Question: at which share of Cl replaced by I does the formation energy of CsSrCl3 (P1) reach −1.8272 eV/atom, within 0.0300 eV/atom? We answer this with PBE calculations in CP2K. Runs are only possible at 0, 33.3, 66.7 and 100 %.

At 0 %, the first calculation gives −2.3635 eV/atom. Run one sat at the edge of the available settings. The value it gave was too low. So the search can only move one way from here. Next up is 33.3 %, which gives −2.1876 eV/atom. The last change helped but did not reach the target. We go further, to 66.7 %, and get −1.9979 eV/atom. A straight line through the last two runs reaches the target at about 97 %. The nearest available setting is 100 %, which gives −1.8074 eV/atom. That is close enough to −1.8272 eV/atom. We stop after four runs.